Calculations with PBEsol in VASP 6.6.1 are used to find the biaxial strain in the (10-10) plane for which LiAg2H6 (P321) attains an in-plane stress of 1.268 GPa, to within 0.300 GPa. The settings considered here are restricted to -3, -1.5, +1.5 and +3 %.

Starting at +3 %, the calculation gives 2.485 GPa. It is known that more stretching needs more tensile stress. With the current value too high, the calculation was therefore repeated at -1.5 %, which yielded -1.294 GPa.

A straight line through the last two runs reaches the target at about +1.6 %. The nearest available setting, +1.5 %, gives 1.277 GPa. With this value, the target of 1.268 GPa is met within the tolerance, so the search was ended after three runs.